Which of 13 crystals that contain nickel has a volume per atom of 13.42 Å³, within 0.10 Å³? The volume per atom is calculated for one candidate at a time, with PBEsol in VASP 6.6.1. The mean atomic mass is known for all candidates. It is listed below.

<table>
<tr><th>candidate</th><th>structure</th><th>mean atomic mass (u)</th></tr>
<tr><td>HfCoNi2Si4</td><td>Pm</td><td>58.4</td></tr>
<tr><td>TiNi4Mo</td><td>F-43m</td><td>63.1</td></tr>
<tr><td>NiO</td><td>Cmc2_1</td><td>37.3</td></tr>
<tr><td>Fe5Co4Ni</td><td>R-3m</td><td>57.4</td></tr>
<tr><td>Fe3Ni2</td><td>Fmmm</td><td>57.0</td></tr>
<tr><td>NiPt</td><td>WC type</td><td>126.9</td></tr>
<tr><td>FeNi</td><td>P2/m</td><td>57.3</td></tr>
<tr><td>LaSmNi2Rh2</td><td>Imm2</td><td>102.1</td></tr>
<tr><td>Mn3CoNi2Pt2</td><td>C2/m</td><td>91.4</td></tr>
<tr><td>Fe9NiPdPt</td><td>Pm</td><td>71.9</td></tr>
<tr><td>Ni4Ir5</td><td>I4/mmm</td><td>132.9</td></tr>
<tr><td>Zr2CoNi3Si4</td><td>C222</td><td>53.0</td></tr>
<tr><td>NiPdPt2Ir4Si8</td><td>Cm</td><td>96.8</td></tr>
</table>

For crystals that contain nickel, earlier results link the mean atomic mass and the volume per atom. A higher mean atomic mass mostly means a larger volume per atom. The choice of candidates follows this rule.

1. We start with LaSmNi2Rh2, which gives 16.57 Å³.
2. Since the value is too high, we move to a lower mean atomic mass. The candidate is Zr2CoNi3Si4 (53.0 u), which gives 13.36 Å³.

This crystal meets the target. The search took two runs.